# Dependence of the density of Ba2ZrPbO6 (P4/mmm) on the strain along [001] under uniaxial stress

Calculations with PBEsol, performed in the unnamed code, are used to find the strain along [001] under uniaxial stress at which Ba2ZrPbO6 (P4/mmm) has a density of 7.391 g/cm³, allowing a deviation of 0.008 g/cm³. Calculations are available only at the settings -1, 0, +1 and +2 %.

At +1 %, the first calculation yields 7.326 g/cm³.

It is established that stretching a crystal usually lowers its density. Since the value so far is too low, the search moved to 0 %, where the calculation gave 7.368 g/cm³.

From the last two runs, a linear estimate puts the target at roughly -0.5 %. At -1 %, the nearest setting available, the result is 7.410 g/cm³.

No setting satisfies the tolerance in this case. The results for -1 % and 0 %, which are neighbours among the available settings, bracket the target of 7.391 g/cm³ without either coming close enough. The best of them is -1 %, with 7.410 g/cm³. On a straight line between the two results, the target corresponds to about -0.5 %.